## Determination of the pressure at which TaNb2VO10 (Cm) attains a prescribed lattice parameter a

It is asked at which pressure the lattice parameter a of TaNb2VO10 (Cm) reaches 7.474 Å, within 0.010 Å. The question is answered by calculations with r2SCAN in VASP. The settings open to calculation are restricted to 0, 2, 4, 6 and 8 GPa.

The search is begun at 8 GPa, where 7.423 Å is obtained.

Because the current result is too low and pressure usually shortens the lattice parameters, the search proceeds to 6 GPa. The value found there is 7.473 Å.

This is within the tolerance, and the search ends.